We search 10 crystals of space group Pmm2 that contain tin for a Debye temperature of 139 K, within 8 K. Each candidate is calculated in turn with PET-OMAD-S in UPET.

The table below gives the known mean atomic mass of each candidate.

| candidate | mean atomic mass (u) |
|---|---|
| Si5Sn3 | 62.07 |
| Ag5PdSn2 | 110.40 |
| HgSnTeS | 119.74 |
| Si3Ge3SnC | 54.11 |
| GeSn6C5 | 70.41 |
| CuAg2Sn | 99.50 |
| Si2SnC | 46.72 |
| Si2Ge3Sn3 | 78.77 |
| Au6GeSn | 171.64 |
| SiSnPbC | 91.50 |

In earlier results for crystals of space group Pmm2 that contain tin, the mean atomic mass and the Debye temperature mostly move in opposite directions. A higher mean atomic mass thus points to a lower Debye temperature. This guides the choice.

The first candidate is GeSn6C5. Its Debye temperature comes out at 397 K. This is too high. So a crystal with a higher mean atomic mass is next: Au6GeSn, with a mean atomic mass of 171.64 u. It gives 141 K. This crystal meets the target of 139 K. No more candidates need testing.